Here the question is which crystal among 10 films with (001) faces that contain tungsten reaches a surface energy of 2.724 J/m², within 0.100 J/m². We calculate the surface energy candidate by candidate with PBE in VASP 6.6.1.

For every candidate the mean nearest-neighbour distance is known from earlier calculations, and the table below summarises these values.

```
candidate     crystal structure    film  mean nearest-neighbour distance (Å)
WPbO4(001)               I4_1/a   9.2 Å                                1.937
TiWO4(001)                 P2/c   4.9 Å                                1.880
BaWO4(001)               I4_1/a   6.5 Å                                1.958
Ni4W(001)                  I4/m   7.1 Å                                2.457
NbW2(001)                I4/mmm   9.7 Å                                2.700
W2Mo(001)                  Fmmm   6.7 Å                                2.688
WMo2Si6(001)               C222   6.6 Å                                2.536
HfWO4(001)                 P2_1   5.2 Å                                1.966
W2MoSi6(001)               C222  13.2 Å                                2.507
TaNbW2(001)                C2/c   4.6 Å                                2.608
```

Since earlier results for films with (001) faces that contain tungsten show that those with a larger mean nearest-neighbour distance mostly have a higher surface energy, we let the mean nearest-neighbour distance guide our choice. The calculation for TiWO4(001), our first candidate, yields 0.715 J/m². Because the value is below the target, we look for a larger mean nearest-neighbour distance and take Ni4W(001) (2.457 Å). Its result is 2.684 J/m². This crystal is therefore the one we were looking for, and the search ends here.